Calculations with PET-OMAD-S, run in UPET 0.3.1, are made one candidate at a time to find which of 11 crystals that contain niobium reaches a bulk modulus of 184.6 GPa, within 7.0 GPa. Earlier calculations give the mean nearest-neighbour distance for every candidate, as shown in the table.

```
candidate,mean nearest-neighbour distance (Å)
Ta3NbV2N6 (P321),2.0516
TiNb2Al9 (C2/m),2.6958
Ta3Nb (Fm-3m),2.8406
Nb2C (P-3m1),2.1817
NbBiTe4 (Pmn2_1),2.8241
Ta3Nb5N8 (Imm2),2.1857
Nb3W2 (Fmmm),2.7443
NbWSi4 (C2/m),2.6292
Hf3NbN4 (C2/m),2.2109
TaNbC2 (Imm2),2.2543
NbP (WC type),2.5252
```

The choice here is guided by earlier results for crystals that contain niobium: a larger mean nearest-neighbour distance mostly comes with a lower bulk modulus.

The first candidate is Ta3Nb5N8, and its bulk modulus comes out as 301.7 GPa.

This is too high, so a crystal with a larger mean nearest-neighbour distance is tried next: NbWSi4, whose mean nearest-neighbour distance is 2.6292 Å. It gives 185.0 GPa.

This crystal meets the target within the tolerance, which ends the search after two runs.